# The longitudinal speed of sound of crystals that contain indium and the search for a match

Among 13 crystals that contain indium, we seek one whose longitudinal speed of sound is 3.8 km/s, within 0.1 km/s. Calculations with PET-OMat-S in UPET check the candidates one at a time.

Earlier calculations supply one number per candidate: its mean nearest-neighbour distance. The table gives these numbers.

| candidate | structure | mean nearest-neighbour distance (Å) |
|---|---|---|
| GaIn2Bi3 | I-4m2 | 2.8951 |
| LaInN2 | P4/mmm | 2.4875 |
| In2SeN | R-3m | 2.5719 |
| In2MoO6 | P-31m | 1.9986 |
| Al2InAs2N | I-4m2 | 2.2762 |
| InAgSe2 | Amm2 | 2.6225 |
| Ga6InN7 | R-3m | 2.1584 |
| Y3In4N7 | C2/m | 2.3704 |
| Cr4GaInC2 | P-6m2 | 2.1743 |
| Al2In2SbP3 | Amm2 | 2.4887 |
| Al2InN3 | Cmc2_1 | 1.9441 |
| AlGa3In4As4P4 | P1 | 2.4762 |
| InCo2Ni | I4/mmm | 2.6220 |

The choice follows a trend seen in earlier results for crystals that contain indium. In these crystals, the longitudinal speed of sound mostly falls as the mean nearest-neighbour distance rises. A larger mean nearest-neighbour distance usually means a lower longitudinal speed of sound.

First up is AlGa3In4As4P4, with a longitudinal speed of sound of 4.8 km/s. Too high. InCo2Ni has a larger mean nearest-neighbour distance, namely 2.6220 Å, so it comes next. It gives 4.8 km/s. The result is above the target. We turn to a crystal with a larger mean nearest-neighbour distance: GaIn2Bi3, at 2.8951 Å. Its result is 2.8 km/s. To bring the value up, we need a smaller mean nearest-neighbour distance. InAgSe2 has 2.6225 Å and gives 3.2 km/s. The search has not found the crystal it was after. Its mean nearest-neighbour distance should be between 2.6220 Å and 2.6225 Å, judging by the results so far and by the rule that steered the search. None of the candidates not yet tried lies there. The nearest result was for InAgSe2, at 3.2 km/s.